### A search over biaxial strain in its plane for a given mean nearest-neighbour distance in ScGeBiTe4 (single layer)

To see at which biaxial strain in its plane ScGeBiTe4 (single layer) attains a mean nearest-neighbour distance of 2.9417 Å, within 0.0007 Å, we run a sequence of calculations with PBEsol in VASP. The calculations are limited to a fixed set of settings, namely 0, +0.5, +1 and +1.5 %, and no values in between are available.

The first run, at 0 %, gives 2.9321 Å. The value so far is too low. Since stretching a crystal usually moves its atoms apart, the next setting should lie on the side this indicates, and so we take +1 %, which gives 2.9416 Å. The result is close enough to the target of 2.9417 Å, and no further runs are needed.